I want to find the biaxial strain in the (0001) plane at which SrPtTeO6 (P312) has a density of 6.65 g/cm³, to within 0.01 g/cm³. The runs use r2SCAN in the unnamed code. The calculations can be set up at -4.5, -3, -1.5 and 0 %, and at no other settings.

First run: at 0 %, the value is 6.56 g/cm³. So far the result is too low. It is known that stretching a crystal usually lowers its density. That points to -3 % as the next setting, and it gives 6.75 g/cm³. A straight line through the last two runs reaches the target at about -1.4 %. The nearest available setting is -1.5 %, which gives 6.65 g/cm³. The target of 6.65 g/cm³ is now met within the tolerance, so the search ends after three runs.